Among 12 crystals of four elements, we want one with a mean nearest-neighbour distance of 1.88 Å, accepting a deviation of up to 0.03 Å. The candidates are run one by one with SevenNet-l3i5+D3(BJ) in SevenNet 0.13.0.

The mean atomic mass is already known for each candidate and is listed in the table below.

```
candidate,structure,mean atomic mass (u)
TiSnSe2S2,P3m1,64.8
Al4Te2SeS,P3m1,59.3
TaNbBi2O8,P2/c,68.3
ZrSi4GeN8,R3m,27.7
SiGeSnN4,Pm,39.4
HfSi2GeO8,I-4m2,36.3
AlInAsP,Cc,61.9
Cs2PbI3Cl3,R3m,106.7
Al4TeSe2S,P3m1,53.2
Al4Ga3InN8,P1,34.0
LuNbSi2O8,I-4m2,37.7
BiSbBr2O2,Imma,87.1
```

We let earlier results guide the search. For crystals of four elements, those with a higher mean atomic mass have mostly shown a larger mean nearest-neighbour distance.

We started with TaNbBi2O8, which gives 1.95 Å. The target lies lower, so we went to a crystal with a lower mean atomic mass: TiSnSe2S2, at 64.8 u, which gives 2.55 Å. The result for TiSnSe2S2 moved away from the target, against the rule of thumb, so the mean atomic mass is not all that counts. Since the value is too high, we picked ZrSi4GeN8, which has a lower mean atomic mass of 27.7 u. The result is 1.86 Å. That matches the target of 1.88 Å within the tolerance, and the search ends after three runs.